### InP (zinc blende): finding the share of In replaced by Ga that gives a chosen transverse speed of sound

Which share of In replaced by Ga brings the transverse speed of sound of InP (zinc blende) to 3.23 km/s, within 0.05 km/s? Calculations with PBE, carried out in VASP 6.6.1, settle this. Calculations can be run only at the settings 0, 25, 50, 75 and 100 %.

The first run, at 100 %, gives 3.60 km/s. With the first run at the edge of the range and its value too high, one side of the range is closed. The next run is at 50 %. Its value is 3.00 km/s.

By a linear estimate, the target lies at about 69 %. The closest setting we can use is 75 %, which gives 3.25 km/s. With this result the target is met within the tolerance. In total the search took three runs.

The table below lists all runs described above in the order in which they were made.

| share replaced (%) | transverse speed of sound (km/s) |
|---|---|
| 100 | 3.60 |
| 50 | 3.00 |
| 75 | 3.25 |